Which of the crystals that contain tellurium reaches the wanted shear modulus

Target: a shear modulus of 29 GPa ± 1 GPa, among 8 crystals that contain tellurium. Each shear modulus is calculated individually with revPBE+D3(BJ) in CP2K. Earlier calculations give the following values of mean nearest-neighbour distance for the candidates.

| candidate | mean nearest-neighbour distance (Å) |
|---|---|
| Bi2Te3 (R-3m) | 3.10 |
| Cd2TeSe (P-4m2) | 2.70 |
| AgTeSe2 (I4/mmm) | 2.82 |
| Cd2HgTe2Se (I-4m2) | 2.74 |
| Cd5TeSe4 (I-4m2) | 2.67 |
| Cd4TeSe3 (P-43m) | 2.67 |
| Cd4Te3Se (P-43m) | 2.72 |
| InTe (P6_3/mmc) | 2.82 |

For crystals that contain tellurium, earlier results link a larger mean nearest-neighbour distance to a higher shear modulus in most cases. This trend guides which candidate is tried next.

For Cd4TeSe3, the first candidate, the calculated shear modulus is 11 GPa. That is too low, so a crystal with a larger mean nearest-neighbour distance comes next: AgTeSe2, with a mean nearest-neighbour distance of 2.82 Å. It gives 29 GPa. AgTeSe2 gives 29 GPa, which meets the target of 29 GPa. In total this needed two runs.